Goal: find the pressure at which the band gap of Ba2TiSnO6 (Fm-3m) reaches 3.49 eV, within 0.01 eV. Calculated with r2SCAN+rVV10 in VASP. The available settings are 0, 3, 6 and 9 GPa. Nothing in between can be run.

At 0 GPa the value is 3.41 eV. Too low at the first run, which sat at the edge of the settings. So we can only go one way. The next run uses 3 GPa. Result: 3.49 eV. This is within the tolerance of the target. The search ends.